Finding the right share of Sc replaced by In for a chosen Young's modulus in ScN (rock salt)

We look for the share of Sc replaced by In that gives ScN (rock salt) a Young's modulus of 321 GPa, within 8 GPa. Each run is a PBEsol calculation in Quantum ESPRESSO 7.5. Runs were possible at a fixed set of settings only. These were 0, 25, 50, 75 and 100 %.

At 100 %, the calculation gives 263 GPa. A value that is too low at an end of the range leaves just one direction to go. So the search moves to 75 %. This run gives 273 GPa. The change helped but fell short. A run further along, at 50 %, gives 301 GPa. A straight line through the last two runs hits the target at about 32 %. The nearest available setting is 25 %. It gives 343 GPa. Between 25 % and 50 % there are no other settings to try. Their results fall on either side of 321 GPa, but neither is close enough. The nearer one is 50 %, which gives 301 GPa. A straight line between the two results crosses the target at about 38 %.